Target elastic constant C12: 59 GPa, within 2 GPa. Candidates: 11 crystals of space group I-42m. Calculated one by one, PET-OMAD-S, UPET 0.3.1. The table lists the mean nearest-neighbour distance for each candidate. These values come from earlier calculations.

| candidate | mean nearest-neighbour distance (Å) |
|---|---|
| Cu2HgBr4 | 2.449 |
| In4SbP3 | 2.580 |
| Mg2AlCuSe4 | 2.448 |
| CdAg2GeSe4 | 2.479 |
| Cu2ZnSnS4 | 2.299 |
| Cu3PS4 | 2.159 |
| Al4As3P | 2.409 |
| In4SbAs3 | 2.661 |
| GaAl3N4 | 1.901 |
| AlGa2InP4 | 2.384 |
| In4SbAs2P | 2.609 |

Among crystals of space group I-42m, earlier results link a larger mean nearest-neighbour distance to a lower elastic constant C12 in most cases. The choice follows this. Began with In4SbP3, which gives 46 GPa. Too low a result points to a smaller mean nearest-neighbour distance, and CdAg2GeSe4, at 2.479 Å, is calculated next, yielding 48 GPa. Linear estimate for mean nearest-neighbour distance: 1.924 Å. GaAl3N4 is closest among those left, with 1.901 Å. Value 148 GPa. From the last two results, a straight line points to a mean nearest-neighbour distance of about 2.415 Å. Ran Al4As3P (2.409 Å): 54 GPa. Linear estimate: mean nearest-neighbour distance near 2.382 Å. Nearest remaining candidate is AlGa2InP4, at 2.384 Å. Got 59 GPa. This is the crystal we were looking for. The search ends.